The strain along [100] under uniaxial stress at which B3AsP2 (I-4m2) reaches a chosen mean nearest-neighbour distance

At which strain along [100] under uniaxial stress does B3AsP2 (I-4m2) have a mean nearest-neighbour distance of 1.9826 Å, within 0.0005 Å? To find out, we run PBEsol calculations in VASP 6.6.1 at several settings. Here the available settings are -1, -0.5, 0, +0.5 and +1 %, and results exist for no others.

At 0 %, the first run gives a value of 1.9809 Å.

The result up to now is too low. It is known that stretching a crystal usually moves its atoms apart, so the setting should be changed in that sense, and we therefore try +0.5 %, obtaining 1.9828 Å. That is close enough to the target, and the search is complete after two runs.